The target is an effective electron mass of 0.74 mₑ, within 0.03 mₑ, among 12 crystals of three elements. The effective electron mass is obtained for one candidate at a time from PBE calculations in CP2K. All values refer to crystal structures that had been relaxed with r2SCAN in an earlier step.

The minimum direct gap of each candidate is known from earlier calculations and is listed below.

```
candidate	minimum direct gap (eV)
Zr3HfSe8 (Amm2)	0.4
ZrGe2O6 (C222)	4.4
Al6As5P (Pm)	1.5
YNbO4 (Cmmm)	2.4
KSbO3 (R-3)	3.1
SiGe3O8 (C2/m)	2.2
Pb2OF2 (Cmmm)	1.5
HfGeO4 (P6_3mc)	4.6
Na3VO4 (I-42m)	4.1
YAlO3 (Cm)	2.3
TaNbS5 (P1)	0.5
HfSi3O8 (Fmm2)	5.2
```

Among crystals of three elements, a larger minimum direct gap has mostly gone with a larger effective electron mass in earlier results, and the search makes use of this.

A first calculation for Al6As5P yields 0.32 mₑ.

The result lies below the target. Moving to a larger minimum direct gap, the next candidate is YNbO4, at 2.4 eV, and it gives 0.85 mₑ.

A straight line through the last two results puts the target at a minimum direct gap of about 2.2 eV. Of those left, SiGe3O8 comes nearest (2.2 eV), and it gives 0.29 mₑ.

This is too low, so a crystal with a larger minimum direct gap is taken next: YAlO3, whose minimum direct gap is 2.3 eV. It gives 0.72 mₑ.

This crystal is the one looked for, and no further candidates need to be examined.